# Volume per atom of SiC (P6_3mc) as a function of biaxial strain in the (0001) plane

For SiC (P6_3mc), we searched for the biaxial strain in the (0001) plane at which the volume per atom equals 10.518 Å³ to within 0.020 Å³, using revPBE as implemented in GPAW 26.7.0. The setting can take only the values -2.4, -1.6, -0.8 and 0 %, and no other values were available for the calculations.

The search begins at 0 %, with a result of 10.666 Å³. At this point the value is too high. It is known that stretching a crystal usually gives it more volume. Following this, we chose -1.6 %, which gives 10.361 Å³. A straight line through the last two runs reaches the target at about -0.78 %. The nearest available setting is -0.8 %, which gives 10.513 Å³. This is within the tolerance, so the search is complete.